## Screening crystals that contain oxygen for a crystal with a given mean nearest-neighbour distance

The task is to find, among 14 crystals that contain oxygen, one whose mean nearest-neighbour distance is 1.88 Å, within 0.01 Å. Candidates are calculated one after another with r2SCAN in VASP. Here are the candidates with their known mean atomic masses:

```
candidate   structure  mean atomic mass (u)
Ba2MgO3         P-3m1                    58
BaNaTiBiO6      F-43m                    51
TaAsO4          P-4m2                    53
VGaO4            Cmmm                    31
MnZnSb2O7          C2                    43
Ag2O3           Pn-3m                    53
KYNb2O6        P4/mmm                    41
LaAlCu2O4        C2/m                    45
Hf2N2O           C2/c                    80
MgCdGeSnO6         R3                    42
LaCrO3           R-3c                    48
YInCd2O5     P6_3/mmc                    57
K3NaSe2O6         P-3                    33
BaSrZrNbO6      F-43m                    51
```

The choice is guided by earlier results for crystals that contain oxygen, where a higher mean atomic mass mostly went along with a larger mean nearest-neighbour distance.

For Ag2O3, the first crystal calculated, the mean nearest-neighbour distance is 2.17 Å. That result is too high, so a crystal with a lower mean atomic mass comes next: VGaO4, whose mean atomic mass is 31 u. It gives 1.88 Å. The result is close enough to 1.88 Å, so we have found the crystal we were after.